**Volume per atom of SiSe2 (Ibam) as a function of share of Se replaced by S**

Target: a volume per atom of 26.97 Å³ (tolerance 0.20 Å³) for SiSe2 (Ibam), adjusted through the share of Se replaced by S. Method: PBE+D3(BJ), GPAW. The computed settings are restricted to 0, 25, 50, 75 and 100 %.

At 25 %, the first calculation yields 26.17 Å³. Too low. With only one run, the direction is unknown, so 50 % was tried next. The result is 25.38 Å³. The direction of the last step was wrong. Reversing it, the run at 0 % gives 26.83 Å³. The deviation from the target of 26.97 Å³ is within the tolerance, and the search ends after three runs.